## Finding the strain along [1-100] under uniaxial stress at which ZnSiN2 (P3m1) reaches a given uniaxial stress

I looked for the strain along [1-100] under uniaxial stress at which the uniaxial stress of ZnSiN2 (P3m1) comes to -4.317 GPa, within 0.400 GPa, using PBEsol in SIESTA 5.4.2. We can only run the calculations at -1.6, -0.8, +0.8 and +1.6 %.

The first setting is +0.8 %. The result is 2.174 GPa. The value so far is too high. Since more stretching needs more tensile stress, the next run was -1.6 %, which gave -4.346 GPa. This meets the target of -4.317 GPa within the tolerance, and the search stops after two runs. Between the runs, interpolation gives -4.317 GPa at about -1.589 %.